Which of these 9 crystals of space group P6_3/mmc that contain oxygen has a band gap of 0.7 eV, within 0.1 eV? We calculate the band gap one candidate at a time with optB88-vdW in SIESTA. Below is the mean atomic mass for every candidate, known before the search starts.

```
candidate  mean atomic mass (u)
YAgO2                     57.19
LiScO2                    20.97
ScAuO2                    68.48
SrO                       51.81
NaNbO2                    36.97
NbO2                      41.63
TaO2                      70.98
YAlO3                     32.78
WO2                       71.95
```

In earlier results for crystals of space group P6_3/mmc that contain oxygen, those with a higher mean atomic mass have tended to show a smaller band gap, and we use that to choose the next candidate.

We began with TaO2, whose band gap comes out at 0.0 eV. The value is too low, so we went for YAgO2, which has a lower mean atomic mass of 57.19 u. It gives 2.5 eV. The straight line through the last two results reaches the target at a mean atomic mass of about 67.12 u, so ScAuO2, with 68.48 u, is next. It comes out at 1.7 eV. Here is where things stand: no remaining candidate has a mean atomic mass between 68.48 u and 70.98 u, which is the window the results and the search rule point to. The nearest value we found was 0.0 eV, for TaO2. That closes the search.